This section searches for the pressure at which Ge5PbC2 (P3m1) has a lattice parameter c of 27.43 Å, within 0.02 Å. The runs use GFN1-xTB in tblite. No values are stored for settings other than 0, 0.5, 1 and 1.5 GPa.

Starting at 0 GPa gives a value of 27.85 Å. It is known that pressure usually shortens the lattice parameters. With the current value too high, the next setting is 0.5 GPa, and it gives 27.47 Å. The change went the right way and fell short, so the search continues to 1 GPa, where the result is 27.42 Å. With the target of 27.43 Å met within the tolerance, the search ends.

All runs from the description above are collected here in the order of execution.

```
pressure (GPa),c (Å)
0,27.85
0.5,27.47
1,27.42
```